# Searching crystals that contain iron for a target net spin moment per atom

Target: a net spin moment per atom of 1.26 μB, tolerance 0.06 μB, among 10 crystals that contain iron. The calculations use PBEsol in GPAW 26.7.0 and treat one candidate at a time.

Earlier calculations supply the densities of states near the Fermi level listed here for all candidates.

```
candidate	structure	DOS within 0.2 eV of the Fermi level (states/eV per atom)
Fe3RuPb4	R3	0.639
MnFeBi2O6	R3	0.401
FeCo6Sb	P4/mmm	1.361
In8CdFe	C222	0.567
VFe2Sn	Heusler	1.071
TaFeSn2O6	Fm-3m	0.144
AlFeRe2	Pmmm	0.836
Fe3Pd	Cmmm	1.027
Fe3Ni2	R-3m	1.162
Mn3Ga2Fe3	C2/m	0.916
```

Among crystals that contain iron, earlier results show that a higher density of states near the Fermi level mostly goes with a larger net spin moment per atom. This guides the choice.

The candidate AlFeRe2 goes first and gives 0.20 μB.

The value is too low. Next comes FeCo6Sb, with a higher density of states near the Fermi level of 1.361 states/eV per atom, and it gives 1.24 μB.

The value falls within the tolerance, which makes this the crystal the search looks for.